Which of 10 films with (001) faces has a net spin moment per atom of 0.967 μB, within 0.070 μB? The candidates were calculated one at a time with PBE in GPAW to answer this. For each candidate, the density of states near the Fermi level is already known from previous calculations and is shown below.

| candidate | crystal structure | film | DOS within 0.2 eV of the Fermi level (states/eV per atom) |
|---|---|---|---|
| Cr3S4(001) | C2/m | 5.4 Å | 0.714 |
| Co3Se4(001) | C2/m | 16.1 Å | 0.804 |
| Co5Ni2(001) | – | 12 Å, Ni at the surface | 1.267 |
| Fe4B3(001) | C2/c | 3.7 Å | 0.809 |
| MnSi(001) | P2_13 | 6.8 Å | 0.588 |
| CrTe(001) | rock salt | 14.3 Å | 0.520 |
| CoAs(001) | Pnma | 11.7 Å | 0.492 |
| Cr3SbP2(001) | – | 9 Å, Sb at the surface | 0.768 |
| Sr2CrO4(001) | I4/mmm | 12.7 Å | 0.425 |
| Fe(001) | bcc | 11.3 Å | 1.202 |

The choice of candidates was guided by a trend seen earlier for films with (001) faces: where the density of states near the Fermi level is higher, the net spin moment per atom is mostly larger as well. Starting with Sr2CrO4(001), the calculation yields 0.286 μB. The value is too low, which points to a crystal with a higher density of states near the Fermi level, and Cr3S4(001), whose density of states near the Fermi level is 0.714 states/eV per atom, yields 0.667 μB. To raise the value, the search moves to a higher density of states near the Fermi level and takes Fe4B3(001) (0.809 states/eV per atom), which gives 1.015 μB. This is the crystal that was sought, and the search ends here.